This entry tracks a search over pressure for PbTe (rock salt). The target is a bulk modulus of 50 GPa within 1 GPa, and each run uses PBEsol in VASP. Only 0, 1, 2 and 3 GPa are available as settings for the runs.

At 0 GPa, the first calculation returns 45 GPa.

With the starting run at the edge of the range and its value too low, all remaining candidates lie on one side. Result for 1 GPa: 50 GPa. That is within tolerance, so the search stops here.